### Locating the pressure at which V2CdO6 (Fm-3m) reached the desired change in volume per atom

For V2CdO6 (Fm-3m), the aim was to find the pressure at which the change in volume per atom came to −8.9 %, to within 0.3 %. This was done by calculations with MACE-MPA-0, using MACE. No settings other than 5, 10, 15 and 20 GPa could be used for the runs.

The search began at 5 GPa, where the value came out at −2.7 %. The first run used the extreme setting at one end of the available range, and its value was already too high. Only settings on one side of it could therefore bring the value down, and the next run used 15 GPa, which gave −7.0 %. By a linear estimate through the last two points, the target lay at about 19.4 GPa. At 20 GPa, the nearest setting that could be used, the result was −8.8 %. The result was therefore close enough to the target of −8.9 %, and no further runs were made.

The entries in the table below follow the sequence in which the calculations were performed.

| pressure (GPa) | change in volume (%) |
|---|---|
| 5 | −2.7 |
| 15 | −7.0 |
| 20 | −8.8 |